Which of these 15 crystals of space group P-3m1 has a minimum direct gap of 0.82 eV, within 0.20 eV? I calculate the minimum direct gap one candidate at a time, with TPSS in VASP. Structural relaxation was done separately, with PBEsol.

Known mean atomic mass for all candidates:

| candidate | mean atomic mass (u) |
|---|---|
| CaZn2As2 | 64.1 |
| Ba2GeTe3 | 121.7 |
| CaZn2N2 | 39.8 |
| Hf2TiO6 | 55.6 |
| BaMgAg2P2O8 | 40.5 |
| K2BaMgP2O8 | 30.7 |
| Ce2HfO6 | 61.6 |
| BaNa2MgP2O8 | 28.4 |
| AlIn2N3 | 49.8 |
| CaZn2P2 | 46.6 |
| Sc2GaN3 | 33.6 |
| ScAl2InO6 | 31.0 |
| Sc2AlN3 | 26.5 |
| W2MoO9 | 50.6 |
| Pb3SeS2 | 127.4 |

Previous results for crystals of space group P-3m1 link mean atomic mass and minimum direct gap. Those with a higher mean atomic mass mostly have a smaller minimum direct gap, and I choose on that basis. The first calculation, for Pb3SeS2, gives 0.28 eV. Below target. The next choice is Ba2GeTe3, with a lower mean atomic mass of 121.7 u, giving 0.64 eV. So this is the one, and I stop here.